At which biaxial strain in the (001) plane does the in-plane stress of HfTiPb2O6 (Pmm2) reach 3.096 GPa, within 0.300 GPa? Calculations with PBE in VASP 6.6.1 answer this. For this question the available settings are -1.6, -0.8, +0.8 and +1.6 %. No other values can be computed.

The first run, at -1.6 %, gives -1.919 GPa.
Here the value is too low, and more stretching needs more tensile stress. This points to -0.8 % as the next setting, which yields -1.199 GPa.
The value moved toward the target without reaching it. Going further, to +1.6 %, gives 3.191 GPa.
This meets the target of 3.096 GPa within the tolerance, and no further runs are needed.